## Finding the biaxial strain in the (010) plane that gives HfCo2PdSi4 (Pm) a chosen volume per atom

Using r2SCAN in VASP, we look for the biaxial strain in the (010) plane that brings the volume per atom of HfCo2PdSi4 (Pm) to 13.607 Å³, within 0.007 Å³. We restrict the search to -2.25, -1.5, -0.75 and 0 %, since these are the only settings at which a run is possible.

We start with −2.25 % and obtain 13.471 Å³. The value so far is too low. Since stretching a crystal usually gives it more volume, we move to −1.5 %, which gives 13.491 Å³.

That brings us closer without reaching the target. We go further, to −0.75 %, which gives 13.536 Å³. A linear estimate from the last two runs points to about +0.43 %. We run at 0 %, the closest setting we have, and get 13.604 Å³. The result matches 13.607 Å³ within the tolerance, which ends the search.